At which biaxial strain in its plane does the work function of CoSb2Te4 (single layer) reach 4.012 eV, within 0.007 eV? Calculations with PBE in Quantum ESPRESSO answer this. We can compute the crystal only at -1.5, -0.75, 0, +0.75 and +1.5 %.

Starting at -0.75 %, we get 4.036 eV. That is too high, and one run does not show which way to go, so we try +0.75 %. It gives 4.119 eV. Fitting a straight line to the last two runs, we expect the target at about -1.18 %. The run at -1.5 %, the nearest setting, returns 3.999 eV. The target of 4.012 eV falls in the gap between neighbouring settings -1.5 % and -0.75 %, and both results miss it by more than the tolerance. The search therefore settles on the nearer one, -1.5 %, with 3.999 eV, and notes that a straight line between the two results meets the target at about -1.24 %.